We seek the biaxial strain in the plane normal to [001] at which KBr (rock salt) attains a pressure of 0.8 GPa to within 0.1 GPa, determining it through PBEsol calculations in the unnamed code. Because runs can be performed only at -2.5, -2, -1, -0.5, +1, +1.5, +2 and +3 %, the discussion that follows is confined to these settings.

Starting at +3 %, one obtains −0.6 GPa. The result so far was too low, and since stretching a crystal lowers the pressure in it, the next run used −0.5 %, which gave 0.1 GPa.

A linear estimate based on the two latest runs gives roughly −4.00 %, and the calculation at the closest available setting, −2.5 %, returns 0.8 GPa. The result is therefore close enough to the target, and the search concluded after three runs.